Which value of the biaxial strain in the (0001) plane gives Al2GaAs2P (P3m1) the required density

The task: find the biaxial strain in the (0001) plane at which Al2GaAs2P (P3m1) has a density of 3.850 g/cm³, give or take 0.010 g/cm³. Each trial is a PET-MAD-S 1.6 calculation run in UPET 0.3.1. For this exercise, a calculation can be done at -3.6, -2.4, -1.2 and 0 %, but not in between or beyond these values.

The first run, at 0 %, gives 3.824 g/cm³. The value so far is too low. Since stretching a crystal usually lowers its density, the next setting should be −2.4 %. It gives 3.969 g/cm³.

With the target between the values at −2.4 % and 0 %, we choose −1.2 % next. This gives 3.896 g/cm³. Settings −1.2 % and 0 % sit next to each other and bracket the target of 3.850 g/cm³, but both results fall outside the tolerance. So there is no setting to report, only the closest one, 0 %, which gives 3.824 g/cm³. Interpolating linearly between the two gives an estimate of about −0.4 %.